The biaxial strain in the (10-10) plane is varied until the density of TiNbCrN3 (P3m1) equals 6.49 g/cm³ to within 0.01 g/cm³. Each run is a calculation with SevenNet-0 in SevenNet 0.13.0. Calculations are available only at the following settings: 0, +0.75, +1.5 and +2.25 %.

An initial calculation at 0 % yields 6.58 g/cm³. The present value is too high. As stretching a crystal usually lowers its density, the appropriate next setting is +1.5 %. The calculation at this setting gives 6.49 g/cm³. This value agrees with the target of 6.49 g/cm³ within the tolerance, so no further run is required.